**Adjusting the pressure to reach a target mean nearest-neighbour distance in Sr6ZnRu2O12 (C2/m)**

Our goal is a mean nearest-neighbour distance of 2.0744 Å for Sr6ZnRu2O12 (C2/m), within 0.0020 Å, and the setting we can change is the pressure. We find it by running PET-OMat-S+D3(BJ) calculations in UPET. To answer this, we work with a short list of settings: 0, 3, 6 and 9 GPa. No other settings can be used for the runs.

We begin at 0 GPa. This first run gives 2.1012 Å. At this point the result is too high. Here a basic fact helps us: pressure usually brings the atoms closer together. Following it, we choose 3 GPa for the next run and obtain 2.0873 Å.

A straight line through the last two runs reaches the target at about 5.8 GPa. The nearest setting available is 6 GPa, and it gives 2.0750 Å. We have reached 2.0744 Å within the tolerance, and the search ends here.